Looking through crystals of space group Pmm2 for a target Debye temperature

Among 9 crystals of space group Pmm2, one with a Debye temperature of 241 K, within 3 K, is wanted. The calculations are done with EAM in LAMMPS, candidate by candidate. Before the search begins, the mean atomic mass is known for every candidate. The table lists these values.

| candidate | mean atomic mass (u) |
|---|---|
| FeCo2Pd3 | 82.16 |
| FeCo2Pd | 70.03 |
| FeCoNi | 57.82 |
| Ni2PdPt | 104.72 |
| Fe3CoNi4Pt4 | 103.46 |
| Fe2NiPt | 91.37 |
| TiAlAg6 | 90.26 |
| Ti7CoCu8 | 56.40 |
| Fe3Ni4Pd4Pt | 85.26 |

We can narrow the search with a trend seen in earlier results for crystals of space group Pmm2: those with a higher mean atomic mass mostly have a lower Debye temperature.

1. For Ti7CoCu8, the first candidate, the calculated Debye temperature is 301 K.
2. Too high. The next choice is Fe3Ni4Pd4Pt, with a higher mean atomic mass of 85.26 u, and it yields 317 K.
3. Against the rule of thumb, Fe3Ni4Pd4Pt took us further from the target. The mean atomic mass is clearly not the only factor, so the search continues. Since the result is above the target, we look for a higher mean atomic mass. Fe3CoNi4Pt4, at 103.46 u, gives 278 K.
4. That is too high. Moving to a higher mean atomic mass, we take Ni2PdPt, whose mean atomic mass is 104.72 u. Its result is 239 K.

This crystal is the one we were looking for, so the search ends after four runs.